**Adjusting the biaxial strain in the (001) plane to reach a required density of states near the Fermi level of CaMnFeP2 (I-4m2)**

For CaMnFeP2 (I-4m2), the biaxial strain in the (001) plane is sought at which the density of states near the Fermi level comes to 0.879 states/eV per atom (within 0.004 states/eV per atom). Calculations with PBEsol in Quantum ESPRESSO were used for this. Only a fixed set of settings can be used for the runs, namely -2, -1, 0, +1 and +2 %.

The first run, at 0 %, gives 0.852 states/eV per atom. Because the value lies below the target and the direction is unknown after one run, a run at +1 % followed. It gives 0.828 states/eV per atom. A linear estimate from the last two runs puts the target at about −1.1 %. The closest setting available, −1 %, was used and gives 0.872 states/eV per atom. The last step went the right way but not far enough, so −2 % is tried next. It gives 0.882 states/eV per atom. The result is close enough to the target of 0.879 states/eV per atom, and four runs were needed in total.